### Adjustment of pressure to reach a prescribed mean nearest-neighbour distance for Cs2IF (R-3m)

Sought is the pressure at which Cs2IF (R-3m) has a mean nearest-neighbour distance of 3.131 Å, within 0.010 Å. Calculations with PBE in CP2K 2026.2 are used. Runs are restricted to 0, 1.5, 3, 4.5 and 6 GPa, and no other settings can be used.

Starting at 3 GPa, the result is 3.184 Å. It is known that pressure usually brings the atoms closer together. With the current value too high, 6 GPa was therefore chosen next, and 3.082 Å was obtained. The linear estimate based on the last two runs is 4.6 GPa. Taking the nearest available setting, 4.5 GPa, yields 3.127 Å. This is within the tolerance, and the search ends.